On the choice of pressure that gives K3ICl2 (P-6m2) a desired band gap

We ask what pressure brings the band gap of K3ICl2 (P-6m2) to 5.568 eV, allowing a deviation of 0.010 eV. The answer is sought through calculations with G0W0@LDA in ABINIT 10.8.3. The crystal structures used here had been relaxed beforehand with LDA. It should be kept in mind that the available settings are restricted to 0, 2, 4, 6 and 8 GPa, and no calculation can be performed between or beyond them.

At 0 GPa, the starting point, the result is 5.628 eV. The search began at an end of the available settings, where the result proved too high. With every remaining option on the opposite side, the natural next step was 2 GPa, and it produced 5.608 eV. The last two runs, joined by a straight line, suggest that the target is reached at about 6.0 GPa. We therefore take 6 GPa, the nearest setting, and obtain 5.505 eV. On a linear estimate based on the last two runs the target lies at roughly 3.6 GPa. Of the settings available, 4 GPa comes closest, and there the result is 5.567 eV. The result falls within the tolerance of the target, and the search is complete after four runs.